# Search over share of In replaced by Ga for a chosen band gap of ScInN2 (P3m1)

I want to know at which share of In replaced by Ga the band gap of ScInN2 (P3m1) reaches 1.77 eV, within 0.04 eV. I answer this with PBE calculations in Quantum ESPRESSO. The available runs cover 0, 33.3, 66.7 and 100 % and nothing in between.

I start at 0 % and get 1.38 eV. My first run used a setting at one end of the available range, and the value came out too low. That left only the settings on one side. I ran 66.7 % next, and it gave 1.79 eV. That is within the tolerance, so I ended the search here after two runs. By interpolation between runs, the value would be exactly 1.77 eV at about 63.4 %.